Out of 11 films with (11-20) faces, which one has a surface energy of 1.23 J/m², to within 0.07 J/m²? I calculated the candidates one by one with SevenNet-0+D3(BJ) in SevenNet. For each candidate we already have the mean nearest-neighbour distance from earlier calculations:

| candidate | crystal structure | film | mean nearest-neighbour distance (Å) |
|---|---|---|---|
| MgZnO2(11-20) | P3m1 | 6.5 Å | 1.923 |
| CdZnS2(11-20) | P3m1 | 7.9 Å | 2.352 |
| LiBiO3(11-20) | R-3c | 8.2 Å | 1.965 |
| AlGa2Sb3(11-20) | P3m1 | 8.6 Å | 2.636 |
| LiAlO2(11-20) | R-3m | 8.4 Å | 1.885 |
| Ga2CuAgO4(11-20) | P-6m2 | 7.5 Å | 1.918 |
| La3YO6(11-20) | P3m1 | 3.8 Å | 2.208 |
| AlGa2N3(11-20) | P3m1 | 6.3 Å | 1.865 |
| AlGa4As5(11-20) | R3m | 6.0 Å | 2.428 |
| ScAlInN3(11-20) | P3m1 | 4.7 Å | 2.038 |
| CaHfO2F2(11-20) | R3m | 7.4 Å | 2.085 |

Earlier results for films with (11-20) faces suggest that a larger mean nearest-neighbour distance usually goes with a lower surface energy, and we use that to guide the choice. The first candidate, AlGa4As5(11-20), gives 0.81 J/m². The value is below the target. A crystal with a smaller mean nearest-neighbour distance is needed, so I took La3YO6(11-20) (mean nearest-neighbour distance of 2.208 Å), and it gives 1.10 J/m². Fitting a straight line to the last two results suggests a mean nearest-neighbour distance of about 2.109 Å. Among the remaining candidates, CaHfO2F2(11-20) (2.085 Å) is nearest, and it gives 0.94 J/m². Against the trend, CaHfO2F2(11-20) ends up further from the target. That means the mean nearest-neighbour distance does not account for everything. Since the result is too low, I moved to a crystal with a smaller mean nearest-neighbour distance, namely LiBiO3(11-20) (1.965 Å), which gives 1.25 J/m². With this result the crystal counts as a match for 1.23 J/m², and no further candidates need to be checked.